Here, 9 films that contain silicon are candidates. One of them should have an ionisation energy of 3.67 eV, within 0.20 eV. The candidates are calculated one by one with rSCAN, using VASP. Relaxation of the structures was done beforehand, with r2SCAN. For each candidate, band gap has already been calculated. The results are given in the table.

| candidate | crystal structure | film | band gap (eV) |
|---|---|---|---|
| LaTaSiGeO8(100) | I-4m2 | 10.4 Å | 3.01 |
| SiGeO4(110) | C222_1 | 14.9 Å | 4.90 |
| Mg2Si(311) | antifluorite | 11.4 Å | 0.16 |
| SiC(10-10) | wurtzite | 10.7 Å, H-capped | 3.15 |
| Si3Sn(010) | Fmm2 | 4.8 Å, H-capped | 1.30 |
| ZrSiC2(11-20) | R3m | 9.9 Å | 0.95 |
| HfSiO4(010) | Cmmm | 6.6 Å | 2.68 |
| Si2SnN4(010) | P2_1/m | 7.6 Å | 0.29 |
| Si2GeN4(010) | P2_1/m | 7.4 Å | 1.32 |

For films that contain silicon, earlier results indicate that band gap and ionisation energy mostly rise together. The candidates are chosen with this in mind.

For SiGeO4(110), taken first, an ionisation energy of 8.67 eV is found. The result is too high. A smaller band gap is therefore sought. Si2SnN4(010) is chosen (0.29 eV), and it gives 5.83 eV. Too high a value is found. Next comes Mg2Si(311), whose band gap is smaller, at 0.16 eV. The result is 3.78 eV. The crystal sought has therefore been found.